The task is to find, among 13 crystals that contain gallium, one with a band gap within 0.10 eV of 3.02 eV. Each candidate requires a separate PBE calculation in SIESTA. Structures: relaxed with PBEsol prior to these calculations.

Known mean atomic mass of the candidates:

```
candidate       structure  mean atomic mass (u)
YGa2In3N6            P3m1                 54.74
ScGaO3                R-3                 32.54
GaInSbAs       I2_12_12_1                 95.31
AlGa2BP3N              Pm                 35.52
GaInO3               Pnma                 46.51
YAlGa2O6               Cm                 35.13
Lu4AlGaIn4N10          Pm                 69.80
AlGa2InS6              R3                 47.36
Y2GaBN4              P3m1                 39.30
Zn3AlGaO6             R3m                 35.35
TaVBe2Ga2           P-6m2                 64.89
YAlGa2N4             P3m1                 38.92
AlGa2InAs4          P-4m2                 72.62
```

Rule from earlier results, limited to crystals that contain gallium: a higher mean atomic mass mostly goes with a smaller band gap. This rule guides the choice.

The first candidate is TaVBe2Ga2, with a band gap of 0.00 eV.

Since the value lies below the target, ScGaO3 is chosen for its lower mean atomic mass of 32.54 u. It yields 4.33 eV.

A straight line through the last two results puts the target at a mean atomic mass of about 42.33 u. Of the crystals left, Y2GaBN4 comes nearest, with 39.30 u, and gives 0.82 eV.

A linear estimate gives about 35.06 u for the mean atomic mass required. Among the candidates not yet calculated, YAlGa2O6 is closest at 35.13 u. Its result is 3.01 eV.

This crystal is the one sought, and the search ends after four runs.